This part of the work searches over strain along [010] under uniaxial stress for PdPtSe3S (P2_1) until its minimum direct gap matches 0.906 eV to within 0.020 eV, using rev-vdW-DF2 calculations in Quantum ESPRESSO. Runs are only possible at -3, -1.5, 0 and +1.5 %.

The first run, at 0 %, gives 0.694 eV.

Since the value is too low and one run can't show the direction, we checked -1.5 % as well, which gives 0.812 eV.

Drawing a straight line through the last two results puts the target near -2.7 %. We ran the closest available setting, -3 %, and got 0.906 eV.

That is within the tolerance, so the search ends here after three runs.